Calculations with WC in SIESTA determine at which strain along [0001] under uniaxial stress the volume per atom of Sc2AlBiO6 (R3) reaches 11.975 Å³, to within 0.010 Å³. Only the settings -2, -1, 0, +1 and +2 % can be computed.

A first calculation at 0 % returns 11.917 Å³. It is known that stretching a crystal usually gives it more volume. The value so far is too low, so the search continues with +1 %, which yields 11.975 Å³. The result lies close enough to 11.975 Å³, within the tolerance, and the search is complete.